# Adjusting the lattice parameter a of BaSrTi2O6 (Fm-3m) by varying the pressure

For BaSrTi2O6 (Fm-3m), the pressure is to be found at which the lattice parameter a comes to 7.90 Å ± 0.01 Å. Each setting is calculated with PBE in VASP. Within this protocol, a run can be made at each of 0, 2.5, 5 and 7.5 GPa, and at no setting outside this list.

Starting at 0 GPa, the result is 7.98 Å.

The value so far is too high. Since pressure usually shortens the lattice parameters, the next run moves to 5 GPa, which gives 7.90 Å. This value satisfies the tolerance, so the protocol stops at this point.